### Finding the share of Si replaced by Sn at which Si3GeO8 (P2/m) reaches a given lattice parameter a

The lattice parameter a of Si3GeO8 (P2/m) should reach 4.676 Å, within 0.020 Å. The share of Si replaced by Sn needed for this is found from PBEsol calculations in the unnamed code. Calculations are available only at the following settings: 0, 33.3, 66.7 and 100 %.

At 0 %, the first run yields 4.248 Å.

Because the first setting lay at the limit of the range and the value came out too low, only one side is left to search. The run at 33.3 % gives 4.388 Å.

Moving further in the same direction, the run at 66.7 % gives 4.543 Å.

A linear estimate from the last two runs points to about 95 %. The closest setting available is 100 %, which gives 4.672 Å.

The result meets the target of 4.676 Å within the tolerance, so no further run is needed. The search took four runs.